Search over strain along [1-100] under uniaxial stress for a target volume per atom of ZnHgS2 (P6_3mc)

It is to be determined at which strain along [1-100] under uniaxial stress the volume per atom of ZnHgS2 (P6_3mc) is 22.32 Å³, with a tolerance of 0.01 Å³. PBE+D3(BJ) calculations in SIESTA are used for this. Only the settings 0, +0.75, +1.5 and +2.25 % are available for the runs.

A first run was made at 0 %, giving 22.26 Å³. With the value so far being too low, the search is moved towards +0.75 %, because stretching a crystal usually gives it more volume. This run gives 22.29 Å³.

A straight line through the last two runs reaches the target at about +1.50 %. The nearest available setting, +1.5 %, was run next and gave 22.32 Å³. This agrees with the target of 22.32 Å³ within the tolerance. The search is therefore completed, after three runs.